### A target maximum atomic spin moment among crystals of space group P2/m

Which of 8 crystals of space group P2/m has a maximum atomic spin moment of 3.03 μB, within 0.10 μB? Calculations with LDA (VWN) in FLEUR MaX-R8.1 are run for one candidate at a time. The atomic positions and cell shapes had been optimised with PBE in advance.

The starting point is the density of states near the Fermi level of each candidate, taken from earlier calculations. The table lists them.

```
candidate   DOS within 0.2 eV of the Fermi level (states/eV per atom)
Ni5Pt                                                           1.773
MnCu5                                                           0.482
MnNi2Pt                                                         0.981
FeNi2Pt                                                         1.147
MnFe2CoNi2                                                      0.868
Ni2PdPt                                                         1.704
Fe2CoCu                                                         0.958
CoNi2Pt                                                         1.442
```

In crystals of space group P2/m, the maximum atomic spin moment and the density of states near the Fermi level have mostly varied in opposite directions in earlier results. The search relies on this tendency when choosing candidates. The calculation begins with Ni2PdPt and yields 0.83 μB. The value falls short of the target, so the search moves to a lower density of states near the Fermi level. The next candidate, MnFe2CoNi2, has 0.868 states/eV per atom. It yields 3.03 μB. It meets the target of 3.03 μB within the tolerance. The search ends after two runs.